**Adjusting the share of Ge replaced by Si to obtain a target lattice parameter a for Ge3SnO8 (C2/m)**

The question addressed here was at which share of Ge replaced by Si the lattice parameter a of Ge3SnO8 (C2/m) would equal 8.5965 Å to within 0.0200 Å. It was answered with r2SCAN calculations in VASP. The grid of settings comprised 0, 33.3, 66.7 and 100 % only.

A first calculation was made at 33.3 % and gave 8.8277 Å.

The value was too high. To establish which way to proceed, a second run was carried out at 66.7 %, with the result 8.6524 Å.

The last step had moved in the right direction but not far enough, so the next run was made further on, at 100 %. It gave 8.5594 Å.

No setting met the tolerance. The target of 8.5965 Å lay between the results for 66.7 % and 100 %, which are neighbouring settings, but neither result was close enough. The closer one was 100 %, with 8.5594 Å. Linear interpolation between the two results placed the target at about 87 %.